# Search among crystals that contain gold for a given mean nearest-neighbour distance

Calculations with PBEsol in VASP were made for one candidate after another, to find among 16 crystals that contain gold one with a mean nearest-neighbour distance of 2.9261 Å within 0.0200 Å. For all candidates, the mean atomic mass had been known in advance:

```
candidate	structure	mean atomic mass (u)
In4AgAu3	R3	144.8
Cu3Au2PdSn6	R3	116.9
Au3SnSb	P2/m	166.3
CoCuAu2	C2/m	129.1
RbAu5	P6/mmm	178.4
LiYAuP2	Pmmm	71.0
In4Au4SnSb3	Amm2	144.3
AgAuPt2	P2/m	173.8
Cs3RbAu7Sn2	R3m	161.6
InAuPd2	P-3m1	131.2
In8Cu5Au3	P-3m1	114.2
Sr2AuAs	Heusler	111.8
Ag5Au3Sn8	Pm	130.0
InAu3Pd4	P-3m1	141.4
Au3Pd	Pmmn	174.3
CaAu2SiS4	I222	73.8
```

For crystals that contain gold, earlier results showed that the mean nearest-neighbour distance was mostly larger where the mean atomic mass was higher. The search made use of this.

LiYAuP2 was calculated first and gave 2.5272 Å. The value lay below the target. Ag5Au3Sn8, with a higher mean atomic mass of 130.0 u, was calculated next and gave 2.7975 Å. A straight line through the last two results put the target at a mean atomic mass of about 158.1 u. Of the remaining candidates, Cs3RbAu7Sn2 (161.6 u) came nearest and gave 2.9384 Å. This was the crystal that had been looked for, and the search ended.